**What share of Ge replaced by Sn gives Si3Ge3N8 (Cc) the lattice parameter b we are after**

At what share of Ge replaced by Sn does the lattice parameter b of Si3Ge3N8 (Cc) reach 14.3453 Å, to within 0.0400 Å? Calculations with PBEsol in VASP answer the question. The choice is limited, as the calculations can be carried out only at 0, 33.3, 66.7, 83.3 and 100 %.

At 33.3 %, the starting point, the result is 14.1318 Å.

Too low, then. Since one result says nothing about the direction of change, a further run follows at 66.7 %, producing 14.3376 Å.

That lies within the tolerance, and no further runs are needed.